This search determined the biaxial strain in the (0001) plane at which the density of Co (hcp) equalled 9.10 g/cm³ within 0.02 g/cm³, using r2SCAN in VASP 6.6.1. Only the settings 0, +1.2, +2.4 and +3.6 % were open to calculation.

The search began at 0 %, where the calculation gave 9.24 g/cm³.

+2.4 % was tried next and gave 8.95 g/cm³. It had been chosen because the value was too high and because stretching a crystal usually lowers its density.

The straight line through the two most recent results crossed the target near +1.2 %. At +1.2 %, the nearest available setting, the result was 9.09 g/cm³.

This lay within the tolerance, and no further settings were tried.